This section asks which biaxial strain in its plane gives Sb2Te2Se (single layer) a film height of 7.379 Å, within 0.020 Å. Each run is an LDA calculation in VASP. The calculations are limited to a fixed set of settings, namely -3, -1.5, 0, +1.5 and +3 %.

We start at -1.5 %, which gives 7.308 Å.
This is too low, and a single run does not show which way to go, so a second run follows at -3 %. It gives 7.420 Å.
Settings -3 % and -1.5 % are neighbours, and the target of 7.379 Å lies between their results. Both are outside the tolerance, so the search ends here without success. Of the two, -3 % is closer, at 7.420 Å. Joining the two results with a straight line suggests the target would be reached at about -2.5 %.